**Selecting one of the crystals of space group P4/mmm by its bulk modulus**

The search covers 14 crystals of space group P4/mmm. Target: a bulk modulus of 345 GPa, within 9 GPa. Each run is one MACE-MPA-0 calculation in MACE 0.3.16 for one candidate. Here is the mean nearest-neighbour distance for each candidate, taken from earlier calculations.

```
candidate   mean nearest-neighbour distance (Å)
VMoC2                                    2.1367
Ba2SrPbO                                 2.9194
ScInN2                                   2.3031
LaIn2Sn                                  3.3369
BaSrCuTeO2                               2.5045
GaAu5P                                   2.7154
Zn4P2S                                   2.4733
Zn2AlNi3                                 2.4979
Ge2TeSe                                  2.9175
Sr3Hf2NbO9                               2.2266
PdIr                                     2.7357
Co7Pd6Pt                                 2.6572
Ta2NbRu3                                 2.7241
HgCdTe2                                  3.0823
```

In crystals of space group P4/mmm, mean nearest-neighbour distance and bulk modulus mostly move in opposite directions: a larger mean nearest-neighbour distance goes with a lower bulk modulus. Earlier results show this, and we use it here.

For Ba2SrPbO, the first candidate, the bulk modulus is 38 GPa. Below the target. Next candidate: VMoC2, with a smaller mean nearest-neighbour distance of 2.1367 Å. Result: 350 GPa. The result is within the tolerance of the target. We have found the crystal.